Problem: from 15 crystals that contain nickel, find a crystal with a mean nearest-neighbour distance of 2.7022 Å (tolerance 0.0300 Å). The mean nearest-neighbour distance is computed with rVV10 in the unnamed plane-wave code for one candidate at a time. The following table gives the known mean atomic mass of every candidate.

| candidate | mean atomic mass (u) |
|---|---|
| NiGeSe2 (P4mm) | 72.32 |
| NiCl2 (R-3m) | 43.20 |
| NiO2 (CdI2 type) | 30.23 |
| NiS2 (CdI2 type) | 40.94 |
| TaNiTe2Se2 (P-6m2) | 108.80 |
| Ni2Pb2Te5 (P-3m1) | 129.98 |
| NiCuAgSn (Pmmm) | 87.20 |
| CdNiSb3 (I4mm) | 107.28 |
| HfNiPbO4 (I4mm) | 72.63 |
| NiH12C12N2Cl4 (P-1) | 12.41 |
| Ni11Ge2Te4 (P4mm) | 76.55 |
| NiO2 (fluorite) | 30.23 |
| NiBr2 (R-3m) | 72.83 |
| NiI2 (C2/m) | 104.16 |
| NiO2 (P6_3mc) | 30.23 |

Earlier results for crystals that contain nickel show that those with a higher mean atomic mass mostly have a larger mean nearest-neighbour distance. This guides the choice of candidates.

1. We start with NiS2, which gives 2.2946 Å.
2. A candidate with a higher mean atomic mass should bring the value up. The next one is NiBr2, whose mean atomic mass is 72.83 u, and it gives 2.5709 Å.
3. Linear estimate from the last two results: the target should lie at a mean atomic mass near 87.98 u. The closest remaining candidate is NiCuAgSn, with 87.20 u. Its result is 2.7129 Å.

Its result lies within the tolerance, so this is the crystal that was looked for.